For PtS2 (single layer), we look for the biaxial strain in its plane that brings the mean nearest-neighbour distance to 2.4077 Å, allowing a tolerance of 0.0020 Å. Each run is a calculation with PBE in VASP. It is worth stating the constraint explicitly: the only settings available for runs are 0, +1.2, +2.4 and +4.8 %.

The first run, at 0 %, gives 2.3995 Å. The value so far is too low. Since stretching a crystal usually moves its atoms apart, the next setting should lie on the side this indicates, and so we take +2.4 %, which gives 2.4189 Å. Treating the last two runs as lying on a straight line, the target falls at about +1.0 %. At +1.2 %, the nearest available setting, we find 2.4089 Å. With this the target of 2.4077 Å is reached within the tolerance, and the search ends after three runs.